For ZnO (wurtzite), the aim is a mean nearest-neighbour distance of 1.988 Å, within 0.001 Å, by adjusting the biaxial strain in the (10-10) plane. Each run is calculated with HSE06 in VASP. Runs could be performed at -2.4, -1.2, 0, +1.2 and +2.4 % and at no other settings.

A first calculation at 0 % gives 1.983 Å. The value so far is too low. Since stretching a crystal usually moves its atoms apart, the next setting is +2.4 %, which gives 1.994 Å.

Drawn through the last two runs, a straight line meets the target at about +1.1 %. The next run is at +1.2 %, the nearest setting, and gives 1.988 Å. This falls within the tolerance, which concludes the search.

The following table gives all runs in the order of their execution.

<table>
<tr><th>strain (%)</th><th>mean nearest-neighbour distance (Å)</th></tr>
<tr><td>0</td><td>1.983</td></tr>
<tr><td>2.4</td><td>1.994</td></tr>
<tr><td>1.2</td><td>1.988</td></tr>
</table>